**The volume per atom of NbN (WC type) as a function of strain along [0001] under uniaxial stress**

At which strain along [0001] under uniaxial stress does the volume per atom of NbN (WC type) come to 11.051 Å³, within 0.007 Å³? We answer this with PBE calculations in VASP 6.6.1. Calculations are available only at -1, -0.5, 0, +0.5 and +1 %.

The calculation at 0 %, the starting point, gives 11.123 Å³. It is known that stretching a crystal usually gives it more volume. As the result was too high, the search moved to -1 % and obtained 11.053 Å³. The target of 11.051 Å³ is thus met within the tolerance, and the search stops here.